Using UPET with PET-MAD-S 1.6, we search for the biaxial strain in the (11-20) plane that gives AlCu7 (R-3m) a volume per atom of 11.73 Å³, accepting any result within 0.02 Å³ of this value. Only the settings -2.4, -1.6, -0.8 and 0 % are admissible in the runs, which means that the search proceeds over these values alone.

The search opens with a run at 0 %, which gives 11.95 Å³. As the current result is too high and stretching a crystal usually gives it more volume, the search continues on the side this indicates, with -0.8 %. That run gives 11.83 Å³. Fitting a straight line to the last two results suggests a setting of about -1.47 %. The run at -1.6 %, which is closest to this estimate, gives 11.73 Å³. The target of 11.73 Å³ is thus met within the tolerance, which concludes the search.

The complete sequence of runs, from the first to the last, is given in the following table.

| strain (%) | volume per atom (Å³) |
|---|---|
| 0 | 11.95 |
| -0.8 | 11.83 |
| -1.6 | 11.73 |